At which thickness of a film with (010) faces does Al2GaN3 (Imm2) attain a mean nearest-neighbour distance of 1.864 Å, to within 0.002 Å? This was determined from MACE-MPA-0+D3(BJ) calculations performed with MACE. Calculations are available only at the following settings: 4.7, 9.4, 14.1 and 18.7 Å.

We began at 4.7 Å, which yields 1.839 Å. A value below the target at the limiting setting restricted the search to the settings on the opposite side. Accordingly, 14.1 Å was chosen for the second run, and it gave 1.875 Å. Since the target falls between the values obtained at 4.7 Å and 14.1 Å, we chose 9.4 Å, which lies between them. This yields 1.863 Å. The result is within the tolerance, so no further runs were required.